Using PBE+U in VASP 6.6.1, the formation energy is calculated for one candidate after another, in order to find which of 10 crystals of space group Pbcm reaches -2.702 eV/atom within 0.090 eV/atom.

For each candidate, the volume per atom has already been calculated. The values are as follows.

| candidate | volume per atom (Å³) |
|---|---|
| RbVO3 | 18.6 |
| NaYCrO4 | 12.3 |
| CsVO3 | 20.9 |
| KVO3 | 17.0 |
| NaYMnO4 | 12.2 |
| GdPd2Sn3 | 22.6 |
| GdMnSb3 | 24.2 |
| CsYCrO4 | 15.6 |
| EuCrSb3 | 26.1 |
| GdCrBi3 | 27.3 |

Among crystals of space group Pbcm, a larger volume per atom has in earlier results mostly gone with a higher formation energy, and the search is guided accordingly. Starting with CsVO3, the calculated formation energy is -2.429 eV/atom. Since the value is too high, a candidate with a smaller volume per atom is chosen, namely RbVO3 (18.6 Å³). The calculation gives -2.415 eV/atom. Against the rule of thumb, the result for RbVO3 lies further from the target. Evidently the volume per atom does not account for everything, and the search goes on. To lower the result, the search moves to a smaller volume per atom: KVO3, with 17.0 Å³, gives -2.416 eV/atom. To lower the result, the search moves to a smaller volume per atom: CsYCrO4, with 15.6 Å³, gives -2.662 eV/atom. This lies within the tolerance, and the crystal is accordingly the one sought.